We search 10 crystals of space group Cm that contain sulfur for one with a band gap of 0.31 eV (to within 0.04 eV), calculating candidates one by one with LDA in GPAW. The geometries used here come from earlier relaxations with PBEsol.

The table below gives the known mean atomic mass of every candidate.

```
candidate    mean atomic mass (u)
Zn4Te2SeS                    78.5
MnHgSeS                      91.6
Zn6TeSe3S2                   68.4
Zn2Cd3Se2S3                  72.2
Sn2TeS                       99.3
Sb4Te3SeS2                  101.3
AlGa2InS6                    47.4
Hg4Te2SeS                   146.1
Nb2B2SO7                     29.3
Mg4Te2SeS                    57.9
```

We are guided by a trend from earlier results for crystals of space group Cm that contain sulfur: a higher mean atomic mass mostly comes with a smaller band gap.

1. Our first calculation, for Hg4Te2SeS, yields 0.00 eV.
2. The result is below the target. Next is Sb4Te3SeS2, with a lower mean atomic mass of 101.3 u, giving 0.00 eV.
3. The value is too low, and Zn4Te2SeS, having a lower mean atomic mass of 78.5 u, is therefore examined. It gives 0.29 eV.

This crystal is the one we were looking for, and the search ends here after three runs.